Target: a uniaxial stress of −0.584 GPa for Bi (R-3m), within 0.060 GPa. Setting varied: strain along [11-20] under uniaxial stress. Each run is calculated with PET-OMat-S in UPET 0.3.1. Runs are available only at the following settings: -1.5, -0.75, +0.75 and +1.5 %.

The search starts at +0.75 %, where the result is 0.342 GPa.

−1.5 % is chosen next because the value is too high and more stretching needs more tensile stress. The calculation returns −0.605 GPa. The target of −0.584 GPa is met within the tolerance after two runs.